We vary the share of Sb replaced by As for GaSb (zinc blende). The goal is a mean nearest-neighbour distance of 2.49 Å, within 0.01 Å. The calculations use PET-OMat-S in UPET 0.3.1. The runs are limited to 0, 25, 50, 75 and 100 %.

A first run at 25 % gives 2.60 Å. The result is above the target. We do not yet know the direction. A second run at 0 % gives 2.69 Å. Draw a straight line through the last two results. It meets the target near 56 %. The closest setting we can use is 50 %, which gives 2.57 Å. The last two runs give a linear estimate of about 83 %. The nearest available setting is 75 %. There we get 2.53 Å. By a straight line through the last two points, the target lies at about 100 %. We run at 100 %, the nearest setting. This gives 2.49 Å. This result matches 2.49 Å within the tolerance. So the search is complete.

Every run from this section appears in the following table. The rows follow the order of the runs.

```
share replaced (%),mean nearest-neighbour distance (Å)
25,2.60
0,2.69
50,2.57
75,2.53
100,2.49
```